Finding the pressure that gives Li3Sb (Fm-3m) the wanted lattice parameter a

We searched for the pressure that brings the lattice parameter a of Li3Sb (Fm-3m) to 6.444 Å within 0.010 Å, calculating each setting with r2SCAN in VASP. The available runs are restricted to 0, 1.5, 3 and 4.5 GPa, and intermediate settings were not computed.

At 0 GPa, the starting point, the result is 6.532 Å. The value so far is too high, and since pressure usually shortens the lattice parameters, the next run moved to 3 GPa, which gave 6.368 Å. A straight line through the last two runs reaches the target at about 1.6 GPa. The nearest available setting is 1.5 GPa, which gives 6.449 Å. That is close enough to the target, 6.444 Å, and the search stops here after three runs.